Which of 10 crystals that contain aluminium has a band gap of 2.20 eV, within 0.09 eV? We calculate band gap for one candidate at a time, at the rSCAN level with GPAW. The table below lists the mean nearest-neighbour distance of each candidate, known from earlier calculations.

```json
[
  {"candidate": "Al2Ga2Sb2AsP", "structure": "Pm", "mean nearest-neighbour distance (Å)": 2.4740},
  {"candidate": "AlBSbP", "structure": "P3m1", "mean nearest-neighbour distance (Å)": 2.1616},
  {"candidate": "Al4As3P", "structure": "P-43m", "mean nearest-neighbour distance (Å)": 2.4155},
  {"candidate": "MgAl", "structure": "Fd-3m", "mean nearest-neighbour distance (Å)": 2.9100},
  {"candidate": "GaAlAs2", "structure": "P-4m2", "mean nearest-neighbour distance (Å)": 2.4572},
  {"candidate": "AlCo2Si2", "structure": "P-3m1", "mean nearest-neighbour distance (Å)": 2.2745},
  {"candidate": "ZrAl2PbO6", "structure": "I-42m", "mean nearest-neighbour distance (Å)": 1.9942},
  {"candidate": "LaAlH6", "structure": "R-3m", "mean nearest-neighbour distance (Å)": 1.8070},
  {"candidate": "NbAlRu2", "structure": "Heusler", "mean nearest-neighbour distance (Å)": 2.6639},
  {"candidate": "GaAlSb2", "structure": "P-4m2", "mean nearest-neighbour distance (Å)": 2.6606}
]
```

For crystals that contain aluminium, earlier results show that a larger mean nearest-neighbour distance mostly goes with a smaller band gap. This trend guides the choice of the next candidate.

Starting with GaAlSb2 yields 0.75 eV. A smaller mean nearest-neighbour distance is needed, and AlBSbP (2.1616 Å) is calculated next, returning 0.89 eV. Next is LaAlH6, whose mean nearest-neighbour distance of 1.8070 Å is smaller. Its result is 2.90 eV. A straight line through the last two results puts the target at a mean nearest-neighbour distance of about 1.9305 Å. Closest among those left is ZrAl2PbO6 (1.9942 Å), which gives 2.21 eV. With this, the crystal sought is found after four runs.